## The share of Si replaced by Ge required for a target volume per atom in Si (diamond)

To locate the share of Si replaced by Ge that brings the volume per atom of Si (diamond) to 20.992 Å³ (tolerance 0.200 Å³), we carried out a series of PET-OMat-S calculations with UPET. Calculations are available only at the following settings: 0, 25, 50, 75 and 100 %.

An initial calculation at 50 % yields 21.955 Å³. The result is too high. Because one run does not reveal the trend, a further calculation at 100 % was carried out, giving 23.992 Å³. A linear estimate from the last two results places the target near 26 %. At the closest available setting, 25 %, we obtain 21.128 Å³. This lies within the tolerance of the target value, and the search therefore stops here.